At which biaxial strain in the (11-20) plane does the volume per atom of Y2SO2 (P-3m1) come to 17.01 Å³, within a tolerance of 0.03 Å³? To answer this, a series of PBE calculations was run in Quantum ESPRESSO. Calculations are available only at -1, 0, +1 and +2 %, so the answer can be given only in terms of these settings.

The first setting tried is 0 %, which gives 16.59 Å³. The present value is too low. Given that stretching a crystal usually gives it more volume, the appropriate step is towards +2 %, and the run at that setting returned 17.01 Å³. This falls within the tolerance around the target of 17.01 Å³, so the search closes after two runs.